Among 8 crystals of two elements, one with an effective hole mass of 0.643 mₑ, within 0.030 mₑ, is sought. The effective hole mass is obtained with WC in GPAW 26.7.0, one candidate per run. Geometries come from a prior relaxation with r2SCAN.

The following values of the band gap come from earlier calculations on the candidates.

```
candidate            band gap (eV)
CaCl2 (rutile)                 5.2
Si13Ge (Cm)                    0.5
Si3N4 (P6_3/m)                 4.2
IrAs2 (P2_1/c)                 0.8
SnS2 (I-42d)                   1.8
Si9Pb (I-4)                    0.4
CdP2 (I4_122)                  0.6
Be2C (antifluorite)            2.2
```

For crystals of two elements, earlier results link a larger band gap with a larger effective hole mass in most cases. Candidates are picked on that basis.

1. The first candidate is Si13Ge, with an effective hole mass of 0.211 mₑ.
2. To bring the value up, SnS2 is calculated next, with a larger band gap of 1.8 eV. It yields 0.629 mₑ.

With this result the target of 0.643 mₑ is met, and the search stops after two runs.